A volume per atom of 29.472 Å³, within 0.600 Å³, is sought among 16 crystals of space group P4/mmm. The volume per atom of each candidate is obtained separately from a PBEsol calculation in the unnamed plane-wave code. Already known for all of them, the mean atomic mass is shown in the following table.

```
candidate      mean atomic mass (u)
Sr2HfTaO6                     63.07
TiCuRu2                       78.39
Mn2CoPt                       90.97
ZrHfMo2N4                     64.71
Ba4ScTa2SbO12                 63.50
Ti2CN                         30.44
AgRh3                        104.15
NaSbTe2                       99.99
RhMo                          99.43
ZrSiN2                        36.83
Sc3AuRu2                      89.00
SrMg2Ag                       61.03
AlRuBi2O6                     64.20
Ti6AlGaC2                     40.79
Zn3BN3                        35.57
Ti4NiCu5                      56.79
```

Earlier results for crystals of space group P4/mmm show that those with a higher mean atomic mass mostly have a larger volume per atom, and this guides the choice of candidates.

The crystal Sr2HfTaO6 comes first, and its volume per atom turns out to be 13.391 Å³.

As the result is too low, the search moves to a higher mean atomic mass and takes NaSbTe2 (99.99 u), which comes out at 29.288 Å³.

The result lies within the allowed deviation from the target, and this crystal ends the search.